The task is to find the share of Sb replaced by P that gives BSb (zinc blende) a lattice parameter a of 4.662 Å. The result may differ from the target by 0.030 Å. Each run uses LDA in the unnamed plane-wave code. The only settings that can be computed are 0, 25, 50, 75 and 100 %.

The first setting tried is 0 %. The calculation gives 5.183 Å. With the starting setting at the edge of what is available and its result above the target, the search can only proceed in one direction. It moves to 50 %, where the calculation returns 4.835 Å. A linear estimate from the last two runs puts the target near 75 %. The closest setting that can be used is 75 %. The run there gives 4.664 Å. This value is close enough to 4.662 Å. The search ends after three runs.